Searching crystals that contain magnesium for a wanted effective hole mass

Among 16 crystals that contain magnesium, which one reaches an effective hole mass of 0.79 mₑ, within 0.02 mₑ? We calculate the effective hole mass with PBEsol in VASP, candidate by candidate.

For each candidate, earlier calculations provide the band gap. These values are collected below.

| candidate | structure | band gap (eV) |
|---|---|---|
| CaMg2P2 | P-3m1 | 1.26 |
| MgZn4Se4S | R3m | 1.38 |
| RbYMg4As4 | P2/m | 0.70 |
| MgHg2S3 | I-4m2 | 0.47 |
| MgAl2S4 | spinel | 2.43 |
| Mg3AsP | Cmme | 0.43 |
| Li4Mg4As3P | P-43m | 1.22 |
| Mg4Ga2Ag2Se7S | Pm | 1.47 |
| MgCdS2 | I-42d | 2.10 |
| MgZnTeSe | Cc | 1.71 |
| MgCd2HgTe4 | Cm | 0.64 |
| Mg6Te5Se | P3m1 | 1.95 |
| Ca2Mg4Se3S3 | P2/m | 2.45 |
| Mg2SiGeAs4 | I-4 | 1.08 |
| MgBe3Te4 | P-43m | 1.98 |
| CaMgSi2O6 | C2/c | 5.04 |

The trend holds within crystals that contain magnesium. Earlier results link a larger band gap to a larger effective hole mass in most cases. So the band gap guides the choice.

The search begins with Mg4Ga2Ag2Se7S, which gives 0.47 mₑ. The result is too low. MgCdS2 has a larger band gap, namely 2.10 eV. It comes out at 0.50 mₑ. Below the target, so we move to a larger band gap. MgAl2S4 (2.43 eV) yields 0.80 mₑ. This is the crystal we were looking for. Its result matches the target, 0.79 mₑ.